I ask at which share of K replaced by Rb the band gap of KF (rock salt) reaches 7.66 eV, within 0.03 eV, and answer this with HSEsol calculations in the unnamed code. The geometries come from an earlier relaxation with PBEsol, not from the method used for the properties. Calculations were feasible at 0, 16.7, 66.7, 83.3 and 100 % and at no other setting.

My first run, at 66.7 %, gives 7.73 eV. This is too high, and a single run does not show which direction to take, so I run a second calculation at 0 %. It gives 8.20 eV. The last two runs, joined by a straight line, put the target at roughly 77 %. At 83.3 %, the nearest available setting, I find 7.66 eV. The result agrees with 7.66 eV within the tolerance, which concluded the search. In total I made three runs.